Tuning the uniaxial stress of NbMoS4 (P-6m2) by strain along [1-100] under uniaxial stress

To find the strain along [1-100] under uniaxial stress that brings the uniaxial stress of NbMoS4 (P-6m2) to 1.10 GPa (within 0.10 GPa), a series of GFN1-xTB calculations was run in tblite 0.8.0. Only the following settings can be checked: -1, -0.5, +0.5 and +1 %.

A first calculation at −0.5 % returns −0.59 GPa. At this stage the value is too low. Given that more stretching needs more tensile stress, +1 % is the setting to try. It returns 1.15 GPa. That is within tolerance of the target, so the search stops here. An exact value of 1.10 GPa would correspond to roughly +0.957 %, interpolated between runs.